## Worked exercise: searching crystals that contain silicon for a given band gap

Among 13 crystals that contain silicon, one with a band gap of 7.4 eV, within 0.3 eV, is to be found. Candidates are calculated one by one with HSE06 in the unnamed code. The crystal structures used here had been relaxed beforehand with PBEsol. For each candidate, the mean atomic mass is known in advance. It is listed here.

```
candidate           mean atomic mass (u)
HfSi3C4 (P3m1)                     38.85
ZrSiC2 (P6_3mc)                    35.83
LuScSi2O7 (C2)                     35.28
CdCo6Hg2Si3 (Cmmm)                 79.29
Si3Ge4Sn (P-43m)                   61.69
Mn4SiGe3 (R3)                      58.22
SiO2 (P6_522)                      20.03
Hf2Si2SeS (P4mm)                   87.36
SiGe3 (P-4m2)                      61.49
Si3As4 (P6_3/m)                    54.85
SiO2 (P2_1/c)                      20.03
Si2Ge3SnN8 (Pm)                    36.06
Fe2Si (P-3m1)                      46.59
```

We can be guided by a trend seen before in crystals that contain silicon: those with a higher mean atomic mass mostly have a smaller band gap.

We start with LuScSi2O7. The calculation gives 6.8 eV. Since the value is too low, we look for a lower mean atomic mass. SiO2 (P6_522), at 20.03 u, gives 7.4 eV. This is the crystal we were looking for, so the search ends after two runs.